Calculations with PBE+D3(BJ) in GPAW are used to determine the biaxial strain in the (001) plane at which the band gap of AlCuAsBr (I2_12_12_1) equals 1.043 eV, within 0.002 eV. The geometries used here had been relaxed with PBE. Calculations are available only at the following settings: -1.6, -0.8, 0, +0.8 and +1.6 %.

Run 1 is made at 0 % and gives 1.025 eV.

Too low so far. The direction cannot be inferred from a single run, so the next run is at +0.8 %, with a result of 1.042 eV.

The deviation from the target is within the tolerance. The search therefore ends.